We seek the biaxial strain in the (001) plane at which Zn5TeSe3S (Imm2) has a volume per atom of 22.997 Å³ (tolerance 0.030 Å³). The volume per atom is calculated with LDA, using SIESTA 5.4.2. Restrict the search to -1.5, 0, +1.5 and +3 %, since these are the only settings at which runs can be carried out.

Starting at 0 %, the calculation gives 22.586 Å³. The current result is too low. Given that stretching a crystal usually gives it more volume, +3 % is the sensible next choice, and it yields 22.992 Å³. That lies within the tolerance, and the search is complete after two runs.